For TiMo3N4 (P-6m2), we are looking for the share of N replaced by C that gives a density of 8.177 g/cm³ within 0.030 g/cm³. Each run is a MACE-MPA-0 calculation in MACE. We can carry out the calculations at 0, 25, 50, 75 and 100 %, and at no other settings.

At 75 %, the starting point, the result is 7.697 g/cm³. Too low so far. To see which way the value moves, we ran a second point at 25 % and got 7.990 g/cm³. That step went the right way but not far enough, so we moved on to 0 %. It gives 8.188 g/cm³. This is close enough to the target of 8.177 g/cm³, and we stop after three runs.